## Searching among crystals of space group Fm-3m for a chosen mean nearest-neighbour distance

Calculations with PBE, run in CP2K 2026.2, are used here to find which of 9 crystals of space group Fm-3m has a mean nearest-neighbour distance of 2.8720 Å, within a tolerance of 0.0400 Å, testing one candidate at a time.

To guide the choice, the table below gives the mean atomic mass of each candidate, which is known in advance.

```
candidate   mean atomic mass (u)
Rb2InAuBr6                  96.2
TaW3                       183.1
Rb2TeCl6                    56.8
Cs2YAgBr6                   94.2
Hf3Sn                      163.5
RbKCa2F6                    31.9
Sr2VGaO6                    39.2
Ca2RuH6                     20.8
BaWF6                       54.4
```

For crystals of space group Fm-3m, earlier results suggest a useful rule: where the mean atomic mass is higher, the mean nearest-neighbour distance is mostly larger too. This helps decide which candidate to try. First in line is Cs2YAgBr6, with a result of 3.0552 Å. To bring the value down toward the target, we take Rb2TeCl6, with a lower mean atomic mass of 56.8 u. Its result is 2.8441 Å. This is close enough to the target of 2.8720 Å, so this crystal is the one the search was looking for, found after two runs.